# Target mean nearest-neighbour distance of VGe2As (single layer) and the biaxial strain in its plane that yields it

This section determines the biaxial strain in its plane that gives VGe2As (single layer) a mean nearest-neighbour distance of 2.507 Å, within 0.001 Å, from PBE calculations in VASP 6.6.1. The available settings are limited to -1, -0.5, 0, +0.5 and +1 %.

The first run, at 0 %, gives 2.504 Å. So far the result is too low. From physics, stretching a crystal usually moves its atoms apart. This points to +1 %, and the run gives 2.510 Å.

A straight line through the last two runs reaches the target at about +0.50 %. The nearest available setting is +0.5 %, which gives 2.507 Å. This lies within the tolerance of the target, and the search ends here.